### Zr (hcp): the strain along [11-20] under uniaxial stress that gives a chosen volume per atom

Goal: the strain along [11-20] under uniaxial stress at which the volume per atom of Zr (hcp) reaches 23.39 Å³, within 0.02 Å³. Calculations use r2SCAN in the unnamed plane-wave code. Calculations can be done for -1.2, 0, +1.2 and +2.4 % and for no other settings.

First setting 0 %. The value comes out as 23.50 Å³. Current value: too high. Since stretching a crystal usually gives it more volume, the search moves toward -1.2 %. The run at -1.2 % gives 23.38 Å³. This is close enough. The search is complete after two runs. Interpolation between the runs puts exactly 23.39 Å³ at about -1.10 %.